Aim: find the biaxial strain in the (001) plane at which ZrVSiGe (Pmm2) has a density of 6.399 g/cm³, within 0.008 g/cm³, using PBEsol in VASP 6.6.1. Settings are limited to -2.4, -1.2, 0, +1.2 and +2.4 %.

At 0 %, the first run gives 6.323 g/cm³. The value so far is too low. Since stretching a crystal usually lowers its density, the next run uses -2.4 %, which gives 6.401 g/cm³. The target, 6.399 g/cm³, is reached within tolerance, so the search ends here after two runs. Exactly 6.399 g/cm³ would lie at about -2.34 %, interpolated between runs.